Adjusting share of Cu replaced by Ag to reach a set band gap for Cu3TeS3Cl (R3m)

Runs with PBE in GPAW are used to locate the share of Cu replaced by Ag at which the band gap of Cu3TeS3Cl (R3m) equals 1.087 eV, within 0.020 eV. Runs can be set up at 0, 33.3, 66.7 and 100 %. Intermediate settings are not possible.

At 0 % the first run gives 0.723 eV.

The starting setting was the end of the available range, and its value was too low. The search can move in one direction only. Next: 33.3 %, giving 0.821 eV.

Right direction, too short a step. Run at 66.7 %: 0.993 eV.

A linear estimate gives about 85 %. Run at 100 %, nearest possible: 1.074 eV.

The target was 1.087 eV, and this result is within tolerance. Done.